# Finding a target minimum direct gap among crystals that contain sulfur

The task here is to find, among 9 crystals that contain sulfur, a crystal whose minimum direct gap is 3.3 eV within 0.1 eV. Each candidate is calculated in turn with HSE03 in VASP 6.6.1. Before these calculations, the structures were relaxed with a different method, PBEsol. The table below gives the mean atomic mass of each candidate, which is known beforehand.

```
candidate,structure,mean atomic mass (u)
RuS2,Pa-3,55.06
Na2S,P6_3/mmc,26.01
ZrSnS4,I-4,56.36
LaSc2S4I,P4/mmm,60.50
NbCu3S4,P-43m,51.47
Na2S,antifluorite,26.01
BaTiS3,R3m,56.28
HfSnS4,I-4,70.91
Bi2SO2,I4/mmm,96.40
```

Among crystals that contain sulfur, a higher mean atomic mass mostly goes with a smaller minimum direct gap, as earlier results show. This tells us which candidates to try first.

Starting with RuS2, we obtain a minimum direct gap of 1.7 eV. To raise the value, the next candidate is Na2S (antifluorite), with a lower mean atomic mass, namely 26.01 u. Its result is 3.3 eV. With this value inside the tolerance, the search is complete after two runs, and this crystal is the one sought.